Among 8 crystals of space group Cm, one with a density of 7.411 g/cm³ is sought, within 0.100 g/cm³. The density comes from r2SCAN+D3(BJ) runs in the unnamed plane-wave code, one candidate after the other.

Known mean atomic mass of the candidates:

| candidate | mean atomic mass (u) |
|---|---|
| ZrTi3Se4S4 | 56.58 |
| Ga2AsI | 85.32 |
| WMo3Se6S2 | 84.14 |
| In8TeSe6S | 97.00 |
| Bi4TeSe5 | 135.84 |
| AlGaAsP | 50.65 |
| Al3GaGeSb2Te | 74.30 |
| K4Se5S | 58.33 |

Among crystals of space group Cm, a higher mean atomic mass has mostly gone with a higher density in earlier results. The choice follows this trend. WMo3Se6S2 comes first. Its density is 7.027 g/cm³. Too low. Next comes In8TeSe6S, with a higher mean atomic mass of 97.00 u. Result: 5.365 g/cm³. The result of In8TeSe6S is further from the target, not closer. So more than the mean atomic mass is at work. The search goes on. Since the value is too low, Bi4TeSe5 is tried next for its higher mean atomic mass of 135.84 u. It gives 7.428 g/cm³. That matches 7.411 g/cm³ within the tolerance. The search stops after three runs.